**Screening crystals of space group I4/mmm by band gap**

The task: among 10 crystals of space group I4/mmm, find one with a band gap of 1.49 eV, within 0.06 eV. Each candidate takes a PBE+D4 calculation in CP2K, run one after another. Earlier calculations give the mean nearest-neighbour distance of each candidate:

\begin{tabular}{lr}
\hline
candidate & mean nearest-neighbour distance (Å) \\
\hline
Bi2TeO2 & 2.58 \\
RbAgO & 2.33 \\
K5Sr2Sb3 & 3.55 \\
In2Cd & 3.20 \\
Sr2ZnN2 & 2.12 \\
CdAg2 & 2.86 \\
Al4Ag & 2.81 \\
Rb4SrMgZn2F12 & 2.24 \\
K5Ba2Sb3 & 3.63 \\
KAgO & 2.28 \\
\hline
\end{tabular}

Among crystals of space group I4/mmm, a larger mean nearest-neighbour distance mostly goes with a smaller band gap, according to earlier results. This helps us choose.

1. The first candidate is In2Cd, with a band gap of 0.00 eV.
2. The result is below the target, so we move to a smaller mean nearest-neighbour distance. The crystal Bi2TeO2, at 2.58 Å, gives 0.00 eV.
3. Since the value is too low, the next candidate has a smaller mean nearest-neighbour distance: Rb4SrMgZn2F12 with 2.24 Å, giving 4.60 eV.
4. The last two results give a linear estimate of about 2.47 Å for the mean nearest-neighbour distance. Of the remaining crystals, RbAgO, at 2.33 Å, is nearest, and it gives 1.43 eV.

That is close enough to the target of 1.49 eV, so this crystal is the answer.